Among 15 films that contain gallium, one with a band gap of 2.095 eV, within 0.100 eV, was sought. Candidates were calculated one after another with r2SCAN, using VASP. Earlier calculations had given the mean nearest-neighbour distance for each candidate, listed in the table below.

| candidate | crystal structure | film | mean nearest-neighbour distance (Å) |
|---|---|---|---|
| ScGaN2(10-10) | R-3m | 3.6 Å | 1.97 |
| GaSb(100) | I-4m2 | 10.9 Å | 2.88 |
| GaAlN2(100) | Pca2_1 | 10.9 Å | 1.85 |
| Al4GaAs5(010) | Cm | 4.0 Å | 2.38 |
| GaInAs2(11-20) | R3m | 8.3 Å | 2.49 |
| Al2GaInSb2P2(010) | Cm | 6.2 Å | 2.46 |
| Ga2InSbAs2(11-20) | P3m1 | 6.4 Å | 2.53 |
| Ga3AlN4(010) | Cm | 6.3 Å | 1.86 |
| LiGa2Ir(110) | Heusler | 4.3 Å | 2.53 |
| GaNiIrBi(100) | Pmn2_1 | 5.9 Å | 2.50 |
| AlGa3As3P(010) | Cm | 9.9 Å | 2.39 |
| AlGaInP3(010) | Cm | 7.9 Å | 2.37 |
| Al2GaBi3(010) | Imm2 | 20.2 Å | 2.75 |
| Al4GaSb4As(010) | Cm | 8.7 Å | 2.57 |
| Al2GaAsP2(010) | Imm2 | 5.9 Å | 2.36 |

Among films that contain gallium, a larger mean nearest-neighbour distance had mostly gone with a smaller band gap in earlier results. The choice was guided by this.

The calculation for Ga2InSbAs2(11-20), the starting candidate, gave 0.553 eV.

The value lay below the target, so ScGaN2(10-10), with a smaller mean nearest-neighbour distance (1.97 Å), followed. It gave 1.120 eV.

To raise the value, GaAlN2(100) was calculated next, its mean nearest-neighbour distance being 1.85 Å and thus smaller. The result was 2.583 eV.

A straight line through the last two results put the target at a mean nearest-neighbour distance of about 1.89 Å. Of the remaining candidates, Ga3AlN4(010) came nearest, at 1.86 Å, and it gave 2.424 eV.

The search stopped at this point. Its guiding rule, applied to the results obtained so far, pointed to a mean nearest-neighbour distance between 1.86 Å and 1.97 Å. No untried candidate had a mean nearest-neighbour distance in that interval. The nearest value found was 2.424 eV, for Ga3AlN4(010).